We want to find, among 9 crystals of space group Pm-3m that contain selenium, one whose formation energy is −0.36 eV/atom to within 0.01 eV/atom. Each candidate is calculated in turn with AM05 in VASP 6.6.1.

Below is the mean nearest-neighbour distance of every candidate as obtained in earlier calculations.

| candidate | mean nearest-neighbour distance (Å) |
|---|---|
| AlIn3Se4 | 2.87 |
| Cd4Se3S | 2.80 |
| Pb4Se3S | 3.03 |
| Al3InSe4 | 2.76 |
| Ge4Se3S | 2.76 |
| SnPb3Se4 | 3.04 |
| Sn4Se3S | 2.96 |
| Sn3PbSe4 | 3.00 |
| Hg4Se3S | 2.82 |

The choice is guided by a pattern seen in earlier results for crystals of space group Pm-3m that contain selenium: a larger mean nearest-neighbour distance mostly comes with a lower formation energy.

For Hg4Se3S, the first candidate, the calculation yields −0.05 eV/atom.

Because the result is too high, we choose SnPb3Se4 next, whose mean nearest-neighbour distance of 3.04 Å is larger. Its value is −0.50 eV/atom.

A straight line through the last two results puts the target at a mean nearest-neighbour distance of about 2.97 Å. Of the remaining candidates, Sn4Se3S comes nearest with 2.96 Å, and it gives −0.42 eV/atom.

Drawing a straight line through the two latest results suggests a mean nearest-neighbour distance of roughly 2.90 Å. The closest remaining crystal is AlIn3Se4, at 2.87 Å, which yields −0.37 eV/atom.

This crystal meets the tolerance, and the search closes after four runs.